At what pressure is the mean nearest-neighbour distance of Zr2TiO6 (P-3m1) equal to 2.113 Å, within 0.001 Å? We answer with PBE runs in VASP. Runs are possible only at 0, 3, 6 and 12 GPa.

The first run, at 0 GPa, gives 2.129 Å.

Because pressure usually brings the atoms closer together, a result that is too high calls for 6 GPa next. It gives 2.114 Å.

This matches 2.113 Å within the tolerance, which ends the search.